Searching crystals that contain nitrogen for the desired volume per atom

Among 11 crystals that contain nitrogen, the one with a volume per atom of 10.57 Å³, within 0.40 Å³, was sought by calculating one candidate after another with r2SCAN in VASP 6.6.1.

The following table gives the known mean atomic mass of each candidate.

```
candidate,structure,mean atomic mass (u)
Ga4P3N,P-43m,48.2
Ta3N,I4/mmm,139.2
Ga3AlN4,Cmm2,36.5
Ta2N,rutile,125.3
ZrTiN2,R-3m,41.8
BN,R-3m,12.4
AlN,P6_3mc,20.5
Li2RuN2,P-3m1,28.6
Ga4PN3,Amm2,44.0
Ga4P3N,P3m1,48.2
Ta2N3,Pnma,80.8
```

The choice of candidates was guided by a trend seen earlier for crystals that contain nitrogen: where the mean atomic mass is higher, the volume per atom is mostly larger as well.

The first calculation, for Ga4P3N (P-43m), gives a volume per atom of 17.73 Å³.

Being too high, the result leads to BN, a candidate with a lower mean atomic mass of 12.4 u. Its calculation gives 7.48 Å³.

The two most recent results, joined by a straight line, point to a mean atomic mass near 23.2 u, and AlN, with 20.5 u the closest of those left, gives 10.40 Å³.

AlN meets the target with 10.40 Å³, close to 10.57 Å³, after three runs in all.